### Adjusting biaxial strain in the (0001) plane to reach a target in-plane stress for HfMoN2 (P-6m2)

This section describes a search for the biaxial strain in the (0001) plane at which the calculated in-plane stress of HfMoN2 (P-6m2) equals 5.4 GPa within 1.0 GPa. All runs used PET-MAD-S 1.6 as implemented in UPET. Runs are available at -2, -1, +1 and +2 % and at no other settings.

The first run, at −2 %, gives −12.9 GPa. Because more stretching needs more tensile stress, a result that is too low points towards −1 %. The calculation at that setting gives −6.3 GPa. A linear estimate based on the last two points places the target near +0.8 %. We therefore ran at +1 %, the closest setting available, and obtained 5.4 GPa. This lies within the tolerance, and the search ends here.